## Search of crystals that contain iron for a set value of longitudinal speed of sound

Among 9 crystals that contain iron, one with a longitudinal speed of sound of 4.3 km/s is wanted, to within 0.1 km/s. The longitudinal speed of sound is obtained for each candidate in turn with PBEsol, using the unnamed plane-wave code. Earlier calculations provide the volume per atom of every candidate, as listed in the following table.

| candidate | structure | volume per atom (Å³) |
|---|---|---|
| LaFe2As2 | I4/mmm | 16.7 |
| MnFe3 | Fm-3m | 10.7 |
| Mn2FeAs6C6 | P-31m | 19.5 |
| FeCu3Se2S2 | Cmm2 | 19.1 |
| FePdPt2 | P4/mmm | 14.2 |
| FeRu5Sn6 | C2/m | 19.1 |
| Ba2FeBiO6 | Fm-3m | 14.0 |
| Ba2NbFeO6 | P4/mmm | 13.0 |
| Sc2FeGe2Sn4 | I4/mmm | 20.8 |

For crystals that contain iron, previous results indicate that the volume per atom and the longitudinal speed of sound tend to move in opposite directions, a larger volume per atom mostly accompanying a lower longitudinal speed of sound. The next candidate is chosen with this in mind. For FeRu5Sn6, the first candidate, the longitudinal speed of sound comes out at 5.0 km/s. Since the result exceeds the target, Sc2FeGe2Sn4 is chosen next for its larger volume per atom of 20.8 Å³. Its value is 4.3 km/s. The crystal sought has therefore been found, after two runs.